Search for a target maximum zone-centre phonon frequency without LO shift among crystals that contain yttrium

The maximum zone-centre phonon frequency without LO shift of 9 crystals that contain yttrium is calculated one candidate at a time, with SevenNet-l3i5 in SevenNet, until one comes within 10 cm⁻¹ of 645 cm⁻¹.

The candidates and their bulk moduli, taken from earlier calculations, are as follows.

| candidate | bulk modulus (GPa) |
|---|---|
| YTiTa2O8 (C2) | 118.89 |
| YTaSi2O8 (I-4m2) | 206.48 |
| La5YO9 (P3m1) | 114.46 |
| YSc2AlO6 (P-6m2) | 160.61 |
| YScTa2O8 (C2) | 150.12 |
| Y6Al2C (Fm-3m) | 55.44 |
| Y2Si2Se7 (C2/m) | 38.93 |
| Y2Si2S7 (C2/m) | 53.33 |
| Y4AlGaN6 (Cm) | 113.58 |

The choice was guided by a trend found in earlier results for crystals that contain yttrium: where the bulk modulus is higher, the maximum zone-centre phonon frequency without LO shift is mostly higher as well. For the first candidate, Y6Al2C, the maximum zone-centre phonon frequency without LO shift comes out as 399 cm⁻¹. To raise the result, a candidate with a higher bulk modulus is selected: YTiTa2O8 (118.89 GPa), giving 751 cm⁻¹. By a straight line through the last two points, the target corresponds to a bulk modulus of about 99.78 GPa. Y4AlGaN6, with 113.58 GPa, is the closest of the remaining crystals and gives 691 cm⁻¹. The search ended without a result. On the evidence of the computed values and the rule that guided the selection, the sought crystal would have a bulk modulus between 55.44 GPa and 113.58 GPa, but none of the remaining untried candidates falls within that range. The closest value obtained was that of Y4AlGaN6, at 691 cm⁻¹.